This search looks for the biaxial strain in the (0001) plane that brings the density of Sn3SeS5 (P3m1) to 5.041 g/cm³ within 0.005 g/cm³. All runs use LDA in CP2K 2026.2. Runs are possible at -2.25, -1.5, -0.75 and 0 % only, so the answer has to be one of these settings.

A first run is made at 0 % and gives 5.006 g/cm³. So far the result is too low, and because stretching a crystal usually lowers its density, the search moves to -1.5 %. There the calculation gives 5.072 g/cm³. Linear estimation from the last two runs gives about -0.80 %. At -0.75 %, the closest setting available, the result is 5.039 g/cm³. Here the target of 5.041 g/cm³ is met within the tolerance, after three runs in total.

The table that follows gives every run in the sequence in which it was carried out.

| strain (%) | density (g/cm³) |
|---|---|
| 0 | 5.006 |
| -1.5 | 5.072 |
| -0.75 | 5.039 |